Screening of crystals that contain platinum for a target Debye temperature

To identify a crystal with a Debye temperature of 383.14 K (tolerance 9.00 K) among 11 crystals that contain platinum, PBEsol calculations were run in the unnamed plane-wave code for one candidate at a time. Previously calculated values of the mean nearest-neighbour distance for the candidates are summarised below.

| candidate | structure | mean nearest-neighbour distance (Å) |
|---|---|---|
| PdPtSn8 | C222 | 2.78 |
| PtRu2 | CdI2 type | 2.61 |
| TiNbPtRu | P4mm | 2.64 |
| Cd8Cu3Pt | Pm-3m | 2.68 |
| LaPtSb | P-6m2 | 2.86 |
| PtTe2 | CdI2 type | 2.70 |
| Pt7Sn | Fm-3m | 2.80 |
| CuPtMo6 | Pm-3 | 2.50 |
| PtSi2 | Pnnm | 2.39 |
| NbAl5Pt2 | I4/mmm | 2.59 |
| Fe2CoPt5 | I4/mmm | 2.69 |

Among crystals that contain platinum, earlier results showed that the Debye temperature was mostly lower where the mean nearest-neighbour distance was larger, and candidates were chosen accordingly.

1. The search began with LaPtSb, which gave 203.86 K.
2. The next candidate, TiNbPtRu, was chosen for its smaller mean nearest-neighbour distance of 2.64 Å, because the previous value was too low. It gave 350.20 K.
3. A linear estimate from the two most recent results put the target near a mean nearest-neighbour distance of 2.59 Å. The closest remaining candidate was NbAl5Pt2, with 2.59 Å, which yielded 378.01 K.

This matched the target of 383.14 K within the tolerance, so this crystal was the one being looked for.